Task: find the share of Li replaced by Na at which the volume per atom of LiNbO3 (C2/c) reaches 13.5 Å³, within 0.1 Å³. Calculations with r2SCAN in the unnamed code. Runs are available only at 0, 25, 50, 75 and 100 %.

Initial setting 50 %, result 13.1 Å³. Value too low. Probe at 0 % to find the direction: 12.0 Å³.

From a linear fit to the last two runs, target near 68 %. Closest setting 75 % gives 13.5 Å³. This is within the tolerance around the target of 13.5 Å³, so the search ends here after three runs.